### Which of the crystals of space group Pmm2 has the wanted minimum direct gap

The question is which of these 12 crystals of space group Pmm2 has a minimum direct gap of 1.246 eV, within 0.070 eV. The minimum direct gap is calculated with PBEsol in SIESTA, one candidate at a time.

Here is the volume per atom of each candidate, taken from earlier calculations:

```
candidate   volume per atom (Å³)
Sc7GaN8                     13.9
SrCaZr2O6                   14.1
Ta3NbO10                    12.3
AlGaInP3                    22.3
Na2TaNbO6                   12.3
TaSn2BiO6                   16.4
AlGaInSb3                   31.2
MgZnHg2Te4                  33.4
Li2TaNbO6                   12.3
Ba2TiSnO6                   13.6
AlGa3P3N                    17.7
K2TaNbO6                    12.7
```

In earlier results for crystals of space group Pmm2, the volume per atom and the minimum direct gap mostly move in opposite directions. A larger volume per atom therefore points to a smaller minimum direct gap, and that guides the choice.

1. First up is MgZnHg2Te4. Its minimum direct gap comes out at 0.472 eV.
2. The last result lies below the target. Going to a smaller volume per atom, the choice is AlGaInSb3 with 31.2 Å³, giving 0.166 eV.
3. AlGaInSb3 broke the rule of thumb and moved the result away from the target, so more than the volume per atom is involved. The search continues. To bring the value up, the next candidate has a smaller volume per atom: AlGaInP3 (22.3 Å³). The result is 1.238 eV.

That is within the tolerance, so this crystal is the one being looked for.